I had 10 crystals of three elements and wanted one with a Debye temperature of 130.00 K, give or take 20.00 K. Using SevenNet-0 in SevenNet, I calculated the Debye temperature for one candidate after another.

Before choosing, it helps to look at the volume per atom of the candidates, which earlier calculations have already supplied. The table below gathers them.

| candidate | structure | volume per atom (Å³) |
|---|---|---|
| CdGeP2 | I-42d | 23.2 |
| TaNbC2 | P-6 | 12.3 |
| Y2Si2O7 | Fd-3m | 10.4 |
| Be2AlNi3 | P-3m1 | 10.0 |
| YPtBi | P4_2/mmc | 26.2 |
| TiTaC2 | P4/mmm | 10.8 |
| MoTeO6 | P4mm | 14.2 |
| Hg3Se2S | I-4m2 | 29.6 |
| Si2P2S | Cmc2_1 | 20.1 |
| MnFe3Ni12 | P4/mmm | 11.1 |

Earlier results for crystals of three elements show that those with a larger volume per atom mostly have a lower Debye temperature, and I used this to guide my choice. I began with Y2Si2O7 and got 696.47 K. The result is above the target, so I picked Hg3Se2S, whose volume per atom is larger at 29.6 Å³. It gives 126.17 K. That value is what I was looking for, so the search ends with this crystal.